At which share of As replaced by Sb does the volume per atom of Al4As3P (I-42m) reach 23.816 Å³, within 0.200 Å³? We answer this with PBEsol calculations in VASP. The available settings are 0, 33.3, 66.7 and 100 %. Runs at any other setting are not possible.

At 66.7 %, the first run gives 25.170 Å³. Too high. With only one point, the direction is unclear. A run at 0 % gives 22.271 Å³. By a straight line through the last two runs, the target lies near 36 %. The nearest setting is 33.3 %. It yields 23.709 Å³. It is within the tolerance. So three runs were enough to reach the target.

Each run is shown below, in the order in which it was made.

| share replaced (%) | volume per atom (Å³) |
|---|---|
| 66.7 | 25.170 |
| 0 | 22.271 |
| 33.3 | 23.709 |